Aim: find the biaxial strain in the (001) plane at which Cu2GeSe3 (Imm2) has a mean nearest-neighbour distance of 2.414 Å, within 0.001 Å. The runs use PET-OMat-S in UPET 0.3.1. The set-up allows -0.5, 0, +0.5 and +1 % only, so any answer has to come from one of these.

We begin at 0 %, which gives 2.417 Å. -0.5 % was chosen next because stretching a crystal usually moves its atoms apart and the last value was too high. It comes out at 2.414 Å. Inside the tolerance, so no further runs are needed. Two runs in all.